Target: a band gap of 1.227 eV for Li2PdH4 (I4/mmm), with a tolerance of 0.006 eV. We vary the biaxial strain in the (001) plane and calculate each case with PBEsol in GPAW. The settings we can actually compute are -3, -1.5, 0, +1.5 and +3 %, and no others.

We start at 0 % and get 1.167 eV. That is too low. One run does not tell us which way to go, so we try +1.5 % next and get 1.224 eV. That meets the target: +1.5 %, with 1.224 eV, after two runs.